Screening crystals that contain chromium by volume per atom

Among 14 crystals that contain chromium, one with a volume per atom of 16.1 Å³ (tolerance 0.3 Å³) is sought. Each candidate is calculated separately, PBE+U in VASP 6.6.1.

Known mean atomic mass of each candidate:

```
candidate	mean atomic mass (u)
NaCrTl2F6 (Fm-3m)	59.8
LiCr2PbF9 (C2/c)	37.6
VCr3Ni2O8 (Cm)	32.3
Ba3CrPdO6 (C2/c)	60.6
CrNi2BiO6 (Ama2)	47.4
Zn3Cr8CoO16 (C222)	33.1
Ba4Cr3MoO12 (I4/mmm)	49.7
Nb2Cr2PbO9 (Cmc2_1)	45.8
Li4Ti3Cr2O12 (P-1)	22.3
Li4Cr5O12 (P-3)	22.8
Li3Cr3CoO8 (C2/m)	24.2
Gd2CrSbO7 (Imma)	54.6
Cs2Cr2Al2O7 (Imm2)	41.2
Li4MnCr3O8 (P-1)	22.9
```

Among crystals that contain chromium, a higher mean atomic mass has mostly gone with a larger volume per atom in earlier results. The search uses this to pick candidates. CrNi2BiO6 is calculated first and gives 13.2 Å³. Too low, so a crystal with a higher mean atomic mass is next: Ba3CrPdO6 (mean atomic mass 60.6 u). It gives 16.1 Å³. This crystal is the one that was looked for, and the search ends.